# Adjustment of pressure to reach a specified band gap for LaYGa2O6 (R32)

This search addresses the pressure at which LaYGa2O6 (R32) attains a band gap of 5.431 eV (tolerance 0.050 eV), using GPAW 26.7.0 at the HSE06@PBE level. The crystal structures were not relaxed in these calculations but taken from a prior relaxation with PBE. Calculations were restricted to 0, 5, 10 and 15 GPa.

The first run, at 0 GPa, gives 5.069 eV. The value from the first run at an extreme setting was found to be too low, which left settings on one side only. 5 GPa was taken next and gave 5.416 eV. The target of 5.431 eV is thus met within the tolerance, and no further runs were required.